We look for the biaxial strain in the (11-20) plane that brings the mean nearest-neighbour distance of Zn2Cd3Se5 (R3m) to 2.552 Å, allowing a deviation of 0.001 Å. The runs are r2SCAN calculations carried out in VASP 6.6.1. Calculations are available only at 0, +0.5, +1 and +1.5 %, so the answer has to be chosen from among these settings.

Starting at 0 %, the result is 2.545 Å. The result up to now is too low. It is known that stretching a crystal usually moves its atoms apart, so the setting should be changed in that sense, and we therefore try +0.5 %, obtaining 2.549 Å. On a straight line through the last two points, the target lies at about +0.88 %. The closest setting we can use is +1 %, and there the result is 2.554 Å. Since no further setting lies between +0.5 % and +1 %, and neither of their results is within the tolerance of the target, no setting satisfies the condition. The closest is +1 %, which gives 2.554 Å. Linear interpolation between the two results suggests that 2.552 Å would be met at about +0.80 %.